Identifying a crystal with a required elastic constant C12 among crystals of space group P3m1

The aim of this search is to identify, among 11 crystals of space group P3m1, one whose elastic constant C12 equals 20.12 GPa to within 5.00 GPa. Each candidate was calculated individually with UPET at the PET-MAD-S 1.6 level. Each candidate's mean nearest-neighbour distance is already known from earlier calculations, and the values are tabulated as follows.

```json
[
  {"candidate": "Mg5Hg3SeS7", "mean nearest-neighbour distance (Å)": 2.487},
  {"candidate": "Na3Li3Sb2", "mean nearest-neighbour distance (Å)": 2.921},
  {"candidate": "MgZnSe2", "mean nearest-neighbour distance (Å)": 2.487},
  {"candidate": "HfNbCN", "mean nearest-neighbour distance (Å)": 2.241},
  {"candidate": "Ga3AsPN", "mean nearest-neighbour distance (Å)": 2.174},
  {"candidate": "Ga2CS", "mean nearest-neighbour distance (Å)": 2.066},
  {"candidate": "SiGe11", "mean nearest-neighbour distance (Å)": 2.446},
  {"candidate": "Ga3SbAs2", "mean nearest-neighbour distance (Å)": 2.484},
  {"candidate": "LaAlGaSb3", "mean nearest-neighbour distance (Å)": 2.748},
  {"candidate": "HfTiVN3", "mean nearest-neighbour distance (Å)": 2.132},
  {"candidate": "Ti2AlPt", "mean nearest-neighbour distance (Å)": 2.693}
]
```

Previous results for crystals of space group P3m1 show a general tendency for the elastic constant C12 to be lower when the mean nearest-neighbour distance is larger, and candidates were chosen with this in mind.

For Ga2CS, taken first, the result is 62.94 GPa. As the result exceeds the target, we turned to HfNbCN, whose mean nearest-neighbour distance is larger (2.241 Å). The calculated value is 158.16 GPa. The calculation for HfNbCN runs counter to the rule of thumb, indicating that factors other than the mean nearest-neighbour distance also play a role. Being above the target, this result points to a larger mean nearest-neighbour distance. Na3Li3Sb2, with 2.921 Å, was therefore calculated next and gives 22.78 GPa. This crystal is therefore the one sought, and the search ends here.